**A search of crystals of space group R3m by mean nearest-neighbour distance**

I used r2SCAN+D3(BJ) in VASP to find which of 16 crystals of space group R3m reaches a mean nearest-neighbour distance of 2.12 Å. The tolerance was 0.04 Å, and each run covered one candidate. The mean atomic mass is already known for each candidate. Here it is:

| candidate | mean atomic mass (u) |
|---|---|
| TiWS4 | 59.99 |
| Bi3As5 | 125.19 |
| InBi3S6 | 93.41 |
| MoO2 | 42.65 |
| BiSb7 | 132.66 |
| AlBiSb2Te6 | 124.51 |
| InS | 73.44 |
| GaAlAs2 | 61.64 |
| HfMoS4 | 67.11 |
| BiSb3Te5Se | 129.12 |
| GaBPN | 31.38 |
| GaAgSeS | 72.16 |
| AlBSb2 | 70.33 |
| HfSeS | 96.51 |
| AgGaS2 | 60.43 |
| BSbAsP | 59.62 |

Earlier results for crystals of space group R3m show that those with a higher mean atomic mass mostly have a larger mean nearest-neighbour distance. I used that to choose among the candidates.

I started with GaBPN, which gives 1.77 Å. That is too low. So the next candidate has a higher mean atomic mass: HfMoS4, at 67.11 u. It gives 2.47 Å. The last two results, on a straight line, reach the target at a mean atomic mass near 49.24 u. Among the candidates left, MoO2 is nearest with 42.65 u. It comes out at 2.03 Å. The linear estimate from the last two results points to a mean atomic mass near 47.65 u. The closest remaining candidate is BSbAsP, with 59.62 u. Its result is 2.13 Å. That settles it, after four runs in total.